## Which of the crystals with the wurtzite structure has the lattice parameter a we want

Here is how I searched the 14 crystals with the wurtzite structure for one with a lattice parameter a of 3.1757 Å, to within 0.0600 Å. Each lattice parameter a was calculated separately with r2SCAN in VASP 6.6.1.

The mean atomic mass was known beforehand for all candidates, and I have listed it in the table below.

| candidate | mean atomic mass (u) |
|---|---|
| RhGe | 87.77 |
| PdS | 69.24 |
| VN | 32.47 |
| NbAs | 83.91 |
| SiGe | 50.36 |
| GaBi | 139.35 |
| GeS | 52.34 |
| GeSn | 95.67 |
| CdTe | 120.00 |
| BP | 20.89 |
| AlP | 28.98 |
| GaP | 50.35 |
| InP | 72.90 |
| BeSe | 43.99 |

The choice was guided by earlier results for crystals with the wurtzite structure, where those with a higher mean atomic mass mostly also have a larger lattice parameter a.

To begin with I took PdS, which gave 3.5771 Å. That is too high, so next I took a crystal with a lower mean atomic mass: BeSe, whose mean atomic mass is 43.99 u. It gave 3.6429 Å. BeSe did not behave as the rule of thumb suggested and moved the result away from the target. Evidently the mean atomic mass is not the whole story, and I kept going. Since the result was above the target, I moved to AlP, with a lower mean atomic mass of 28.98 u, and got 3.8621 Å. Contrary to the rule of thumb, AlP took the value further from the target, which shows that the mean atomic mass does not decide everything. The search went on nonetheless. To bring the value down, the next candidate needed a lower mean atomic mass, so I took BP (20.89 u), which gave 3.1878 Å. This is therefore the crystal the search was meant to find, reached after four runs.